Calculations with optB88-vdW, performed in SIESTA, are used to find the pressure at which K2CuAs (Cmcm) has a lattice parameter c of 5.686 Å, allowing a deviation of 0.020 Å. Calculations are available only at the settings 0, 1.5, 3 and 4.5 GPa.

The search begins at 0 GPa, where the result is 5.813 Å. It is established that pressure usually shortens the lattice parameters. Since the value so far is too high, the search moved to 3 GPa, where the calculation gave 5.599 Å. From the last two runs, a linear estimate puts the target at roughly 1.8 GPa. At 1.5 GPa, the nearest setting available, the result is 5.685 Å. That result is within the tolerance, and the search is complete after three runs.

Each run mentioned above appears in the table below, listed in the order of its calculation.

| pressure (GPa) | c (Å) |
|---|---|
| 0 | 5.813 |
| 3 | 5.599 |
| 1.5 | 5.685 |